For Ag3AsS3 (R3c), I look for the biaxial strain in the (0001) plane that brings the minimum direct gap to 1.54 eV, with a tolerance of 0.02 eV. Each run is a TPSS calculation in VASP. Before these calculations, I relaxed the crystal structures with r2SCAN. The settings at which I am able to carry out runs are -3.6, -2.4, -1.2 and 0 %.

I begin at 0 %, which gives 1.63 eV. Since I began at an extreme setting and the value was too high, every remaining candidate lies on one side of it. I therefore move to -1.2 % and obtain 1.54 eV. This result lies within the tolerance of the target value, so no further run is needed.